Question: which of 12 crystals that contain nitrogen has a Debye temperature of 771.30 K, within 10.00 K? The Debye temperature is calculated with PET-MAD-S 1.6 in UPET, one candidate at a time. The table gives the mean atomic mass, known for all candidates.

```
candidate    structure  mean atomic mass (u)
Zr2HfN4           Imma                  59.6
TaW2N3             R32                  98.4
YSc4N5            I4/m                  33.9
Y2In5N7           R-3m                  60.7
TiNb2MoN4        P-6m2                  48.2
TiSiN2            R-3m                  26.0
ScAlGaN3          P3m1                  30.6
YSc2In2N5         Imm2                  47.8
Zr2WMo3N6           Cm                  61.5
Ti2VCN2             C2                  31.1
AlGa5As3P2N         Pm                  56.4
Ge3Sn3N8            C2                  49.0
```

For crystals that contain nitrogen, a higher mean atomic mass mostly goes with a lower Debye temperature. We use this to pick the next candidate.

First candidate: Zr2HfN4, giving 513.49 K.

The value falls short. The choice moves to a lower mean atomic mass: YSc4N5, at 33.9 u. It gives 813.20 K.

The last result is too high. So a crystal with a higher mean atomic mass is next: TiNb2MoN4, with 48.2 u. It gives 767.46 K.

The result is within the tolerance. The search ends with this crystal.